## Selection from crystals that contain lead by band gap

A crystal with a band gap of 0.614 eV, within 0.100 eV, was sought among 11 crystals that contain lead. The band gap was calculated for one candidate after another with r2SCAN+rVV10 in VASP 6.6.1. The crystal structures had been relaxed with PBEsol before these calculations were made. For each candidate, the mean atomic mass, which was known beforehand, is given in the following table.

```
candidate    structure  mean atomic mass (u)
Si2SnPbO8         Pmmm                    43
SrIrPb2O6        Fm-3m                    79
PbZrO3            P4mm                    69
MgPb              Pmma                   116
ZrSnPb2O6       P4/mmm                    72
ScTaPb2O6         Pmm2                    74
HgPb3Te4           R3m                   167
ZrHfTiPb3O9       P3m1                    72
PbTe         rock salt                   167
Ga4SiPb            R3m                    86
TiSnPb2O6         Amm2                    68
```

Among crystals that contain lead, earlier results indicate that the band gap is mostly smaller where the mean atomic mass is higher. This served as a guide in the search.

1. First, ZrSnPb2O6 was calculated, with a result of 2.831 eV.
2. The result exceeded the target, and HgPb3Te4, whose mean atomic mass was 167 u, was chosen for its higher mean atomic mass. It gave 0.639 eV.

The target of 0.614 eV is met within the tolerance, so this crystal is the one that was sought.